To find the pressure giving Hf3Nb3Al2C4 (P3m1) a change in volume per atom of -3.324 % (tolerance 0.200 %), a series of r2SCAN calculations was carried out in VASP. Calculations are available only at 2, 4, 6 and 8 GPa.

The initial calculation, at 2 GPa, returns -1.046 %. With the first result too high at an end of the range, only one side of the settings was left to try. Setting 6 GPa came next and yielded -2.973 %. The change was in the right direction but insufficient. At 8 GPa, further along, the result is -3.870 %. The search ends without a match. Settings 6 GPa and 8 GPa are neighbours whose results bracket -3.324 %, yet both fall outside the tolerance. Of the two, 6 GPa comes closest at -2.973 %. Linear interpolation puts the target at roughly 6.8 GPa.